Control of the band gap of ZnS (wurtzite) through the strain along [0001] under uniaxial stress

The aim was a band gap of 2.180 eV for ZnS (wurtzite), within 0.006 eV, by varying the strain along [0001] under uniaxial stress. Calculations used PBE in SIESTA 5.4.2. Only -0.5, 0, +0.5 and +1 % are available as settings for the runs.

At 0 %, the result is 2.224 eV. This is too high. To find the direction, we made a second run at +0.5 %, which gives 2.194 eV.

The target was not yet reached, so we went on to +1 %. It gives 2.165 eV. The search ended without a setting that meets the tolerance. The results for the neighbouring settings +0.5 % and +1 % bracket the target of 2.180 eV, yet both miss it. +0.5 % comes closest, at 2.194 eV. A linear fit between the two points crosses the target at about +0.74 %.